The in-plane stress of MgGeN2 (P3m1) is to be brought to 8.93 GPa, within 1.00 GPa, by choosing the biaxial strain in the (0001) plane. Each run is an r2SCAN calculation in VASP 6.6.1. Restrict the search to -3, -1.5, +1.5 and +3 %, since these are the only settings at which runs can be carried out.

A first calculation at −3 % yields −11.86 GPa.

At present the value is too low. It is known that more stretching needs more tensile stress, so the search moves to −1.5 %. This gives −5.55 GPa.

A linear estimate from the last two runs puts the target near +1.9 %. We take the closest setting, +1.5 %, and obtain 4.84 GPa.

A straight line through the last two runs reaches the target at about +2.7 %. The nearest available setting is +3 %, which gives 9.02 GPa.

The result agrees with the target of 8.93 GPa within the tolerance, so no further runs are needed.

All the runs mentioned so far are given in the table below, in the order of calculation.

```
strain (%)  in-plane stress (GPa)
−3                         −11.86
−1.5                        −5.55
1.5                          4.84
3                            9.02
```